For GaInTeS (Pm), which biaxial strain in the (001) plane gives a minimum direct gap of 1.359 eV? Within 0.009 eV is close enough. Calculations with r2SCAN in VASP will tell. The geometries come from an earlier relaxation with PBE. The available settings are 0, +0.8, +1.6 and +2.4 %. No others can be run.

The first run is at +1.6 %. It gives 1.307 eV. The value is below the target. To find out which way to move, we add a run at +0.8 %. This gives 1.357 eV. That is close enough to 1.359 eV. The search stops after two runs.